The question here is at which biaxial strain in the (100) plane the density of PdPt3Si3Ge (Pm) reaches 11.64 g/cm³, within 0.01 g/cm³. We'll answer it with PBEsol calculations in VASP. The runs are limited to -1.5, -1, -0.5 and 0 %, with nothing in between.

First try: -1.5 %, which gives 11.80 g/cm³. So far the result is too high. The physics helps here: stretching a crystal usually lowers its density. Following that, we pick -1 %, which comes out at 11.75 g/cm³. If you draw a straight line through the last two points, it reaches the target near +0.10 %. So we go to 0 %, the closest available, and get 11.64 g/cm³. That's within the tolerance of the target, so we can stop here.

The table below lists every run described so far, in the order it was made.

| strain (%) | density (g/cm³) |
|---|---|
| -1.5 | 11.80 |
| -1 | 11.75 |
| 0 | 11.64 |